# The surface energy of films that contain aluminium and the search for a target value

Task: find which of 10 films that contain aluminium has a surface energy of 2.2 J/m² within 0.1 J/m², calculating the surface energy with PET-OMat-S+D3(BJ) in UPET for one candidate at a time.

Earlier calculations give the mean nearest-neighbour distance of each candidate:

```
candidate	crystal structure	film	mean nearest-neighbour distance (Å)
AlInSe3(11-20)	R3c	6.6 Å	2.48
ScAlN2(10-10)	R-3m	5.2 Å	1.94
Al2Ru(001)	Fddd	8.8 Å	2.55
AlIn4Sb3As2(11-20)	R3m	9.0 Å	2.68
Al2InP3(100)	I-4m2	7.9 Å	2.38
AlGaInN3(11-20)	P3m1	7.6 Å	2.05
AlCuTe2(110)	I-42d	8.5 Å	2.55
AlIn4As5(100)	I-4m2	8.5 Å	2.59
Al2GaAsP2(11-20)	P3m1	7.8 Å	2.35
AlAs(11-20)	wurtzite	8.0 Å	2.43
```

Guide: for films that contain aluminium, earlier results show a lower surface energy mostly where the mean nearest-neighbour distance is larger. The first run, for ScAlN2(10-10), gives 3.2 J/m². To come down, the search turns to a larger mean nearest-neighbour distance: AlGaInN3(11-20) (mean nearest-neighbour distance 2.05 Å) yields 2.2 J/m². This crystal is therefore the answer, found after two runs.